The aim was to find the biaxial strain in the (001) plane at which SiGeO4 (Cmmm) attained a minimum direct gap of 3.72 eV within 0.02 eV. Calculations were performed with r2SCAN in VASP. Structural relaxation had been performed beforehand with PBEsol. Only the settings 0, +1, +2 and +3 % were available for the calculations.

We started at 0 % and obtained 3.84 eV. An extreme setting was used first, and its result was too high. This left settings on one side only. Of these, +1 % was calculated next, with a result of 3.71 eV. The target of 3.72 eV was thus met within the tolerance, and no further runs were made. Interpolated between the runs, the value of 3.72 eV corresponded to a setting of about +0.92 %.